Screening of crystals that contain oxygen by minimum direct gap

A crystal with a minimum direct gap of 10.0 eV (tolerance 0.2 eV) is sought among 10 crystals that contain oxygen. Each candidate is calculated in turn, using QSGW in VASP 6.6.1. Relaxation of the structures had been done with HSE06 in advance.

The candidates are listed with their known mean atomic masses:

| candidate | mean atomic mass (u) |
|---|---|
| PbTiO3 (P4mm) | 60.6 |
| BaZrAl2O6 (R32) | 37.9 |
| SiGeO4 (I-4) | 27.5 |
| BaSrScBiO6 (R3) | 57.5 |
| Al2O3 (R-3c) | 20.4 |
| Ga2O3 (R-3c) | 37.5 |
| TiGeO3 (cubic perovskite) | 33.7 |
| GeCO4 (I-4) | 24.8 |
| BaSrScSbO6 (R3) | 48.8 |
| Ba2TiSnO6 (Fm-3m) | 53.7 |

The selection was guided by earlier results for crystals that contain oxygen, according to which those with a higher mean atomic mass mostly have a smaller minimum direct gap.

Starting with Ga2O3, a minimum direct gap of 6.3 eV is obtained. This is too low, so a crystal with a lower mean atomic mass is taken next: Al2O3, with 20.4 u. It gives 10.3 eV. By the linear estimate, the mean atomic mass should be about 21.7 u. Nearest among the remaining crystals: GeCO4, 24.8 u, giving 9.9 eV. This crystal is the one sought, and the search ends here.